Searching films with (11-20) faces that contain selenium for one with the wanted electron affinity

Among 8 films with (11-20) faces that contain selenium, the aim was to find one whose electron affinity is 4.135 eV, give or take 0.040 eV. Each candidate was calculated in turn with PBE, using GPAW. These calculations start from structures relaxed earlier with PBEsol. Here are the band gaps of the candidates, as known from previous calculations:

```
candidate          crystal structure    film  band gap (eV)
ZnHgSeS(11-20)                  P3m1   8.0 Å           1.37
NaBiSe2(11-20)                   R3m   4.9 Å           1.45
ZnCdTeSe(11-20)                 P3m1   8.6 Å           1.80
HgSe(11-20)                 wurtzite  10.9 Å           0.59
CdHgTeSe(11-20)                 P3m1   8.9 Å           1.10
Sn2PbTe2Se(11-20)               P3m1   6.6 Å           0.44
Mg4TeSeS2(11-20)                P3m1   8.4 Å           2.50
Mg3TeSeS(11-20)                 P3m1  10.6 Å           2.21
```

Among films with (11-20) faces that contain selenium, a larger band gap usually goes with a smaller electron affinity, at least in earlier results. That steered which candidates I picked.

I started with NaBiSe2(11-20), which came out at 3.909 eV.

Since the result is below the target, I picked CdHgTeSe(11-20), whose band gap is smaller, at 1.10 eV. It came out at 4.270 eV.

Fitting a straight line to the last two results gives a band gap of 1.23 eV or so for the target. Among the rest, ZnHgSeS(11-20) is closest at 1.37 eV, and its value came to 4.263 eV.

No luck, I'm sorry to say. The search is done, and whilst the results and the guiding rule suggest a band gap somewhere from 1.37 eV to 1.45 eV, there isn't an untried candidate within those bounds. Of everything tested, ZnHgSeS(11-20) came nearest, at 4.263 eV.